Which of the crystals of space group I-4m2 has the required volume per atom

The problem is to find which of 11 crystals of space group I-4m2 has a volume per atom of 27.4 Å³, within 0.8 Å³. The volume per atom is calculated with PBE in VASP 6.6.1, for one candidate at a time.

The known values of the mean atomic mass for the candidates are given in the following table.

```
candidate  mean atomic mass (u)
TaInSi2O8                 39.99
Ga2InAs3                  79.84
FeSbO4                    40.27
Li2LuInO4                 45.96
Al2Ga3Sb5                 87.19
Zr2TiSiO8                 32.20
Al3Sb2As                  66.56
PbBi2Te4                 162.22
GaIn2N3                   56.90
Y2GeS4                    54.10
Cd3Te2S                  104.08
```

Among crystals of space group I-4m2, a higher mean atomic mass has mostly gone together with a larger volume per atom in earlier results. We use this tendency to choose among the candidates. The search starts at Cd3Te2S, whose calculated volume per atom is 32.6 Å³. The result exceeds the target. We therefore turn to Al2Ga3Sb5, whose mean atomic mass is lower at 87.19 u, and obtain 30.1 Å³. Assuming a straight-line relation between the last two results, we arrive at a mean atomic mass of about 68.95 u. Taking Al3Sb2As, at 66.56 u the nearest remaining, we find 27.9 Å³. This meets the requirement, and the search is complete after three runs.